For ReMoTe2S2 (Imm2), the biaxial strain in the (001) plane giving a volume per atom of 21.9 Å³, to within 0.1 Å³, was sought through a series of calculations with r2SCAN in VASP. The available settings were limited to -1.2, 0, +1.2 and +2.4 %, and no runs were made at other values.

The search began at 0 %, where the calculation gave 22.2 Å³. It was known that stretching a crystal usually gives it more volume. As the value was too high, -1.2 % was chosen next, and it gave 21.9 Å³. This was within the tolerance, and the search ended.